At which biaxial strain in the (111) plane does the minimum direct gap of CdTe (zinc blende) come to 1.68 eV? We accept results within 0.01 eV. The calculations use B3LYP in PySCF. The structures used here come from an earlier relaxation with PBE. The runs are limited to -1, 0, +1 and +2 %.

We begin with a run at 0 %. It gives 1.66 eV. This is too low. One run does not show which way to go. So we make a second run at +1 %. It gives 1.56 eV. The last step moved away from the target. We try −1 % instead, on the other side. This gives 1.68 eV. So the target of 1.68 eV is met within the tolerance. It took three runs.